Screening crystals of space group P-4m2 for a given minimum direct gap

We search 8 crystals of space group P-4m2 for a minimum direct gap of 1.9 eV, within 0.1 eV, calculating one candidate at a time with LAK in VASP 6.6.1. All structures were taken after a relaxation with r2SCAN. Each candidate's mean atomic mass is already available, as listed here.

\begin{tabular}{lr}
\hline
candidate & mean atomic mass (u) \\
\hline
ZrTiO4 & 33.85 \\
ZrTiSe4 & 75.83 \\
SiGeSn2 & 84.53 \\
Ga4SbP2N & 59.58 \\
ZrGeO4 & 37.98 \\
ZrSi3O8 & 25.29 \\
ZrTiS4 & 44.56 \\
ZrSiO4 & 30.55 \\
\hline
\end{tabular}

The choice of candidate follows a pattern seen earlier for crystals of space group P-4m2. Where the mean atomic mass is higher, the minimum direct gap is mostly smaller.

First comes ZrTiS4, whose minimum direct gap is 0.8 eV. The result is below the target. We turn to ZrTiO4, whose mean atomic mass is lower at 33.85 u, and obtain 3.0 eV. The last two results, joined by a straight line, reach the target at a mean atomic mass of about 39.20 u. Next comes ZrGeO4, the closest left at 37.98 u, which gives 1.9 eV. Its value matches the target of 1.9 eV within the tolerance, so this is the crystal the search looked for.